# A target maximum zone-centre phonon frequency without LO shift among crystals that contain yttrium

The aim is to find, among 13 crystals that contain yttrium, one with a maximum zone-centre phonon frequency without LO shift of 579 cm⁻¹, within 20 cm⁻¹. Candidates are calculated one by one with MACE-MPA-0+D3(BJ) in MACE. Known values of the bulk modulus, from earlier calculations:

<table>
<tr><th>candidate</th><th>structure</th><th>bulk modulus (GPa)</th></tr>
<tr><td>Y2GaInSe6</td><td>P-6m2</td><td>61</td></tr>
<tr><td>LaYScAlO6</td><td>R3</td><td>168</td></tr>
<tr><td>Y4As2O3</td><td>P-6m2</td><td>103</td></tr>
<tr><td>YInO3</td><td>R32</td><td>150</td></tr>
<tr><td>Y2ScInN4</td><td>R3m</td><td>173</td></tr>
<tr><td>Y5GaN6</td><td>P-6m2</td><td>117</td></tr>
<tr><td>YAlGa2O6</td><td>R3</td><td>171</td></tr>
<tr><td>LaYS3</td><td>P3m1</td><td>67</td></tr>
<tr><td>YGaCO</td><td>P6_3mc</td><td>145</td></tr>
<tr><td>Y4S5O</td><td>Cm</td><td>75</td></tr>
<tr><td>Y3Sc4N7</td><td>R-3m</td><td>194</td></tr>
<tr><td>KYSi2O6</td><td>I-42m</td><td>228</td></tr>
<tr><td>YNbO4</td><td>P2_1</td><td>133</td></tr>
</table>

For crystals that contain yttrium, earlier results link a higher bulk modulus to a higher maximum zone-centre phonon frequency without LO shift in most cases, which helps pick the next candidate.

First: LaYScAlO6. Result: 701 cm⁻¹.

Too high. Next comes YGaCO, with a lower bulk modulus of 145 GPa. Result: 499 cm⁻¹.

By a straight line through the two latest results, the target lies near a bulk modulus of 154 GPa. YInO3, at 150 GPa, is nearest and gives 571 cm⁻¹.

A match. Search finished after three runs.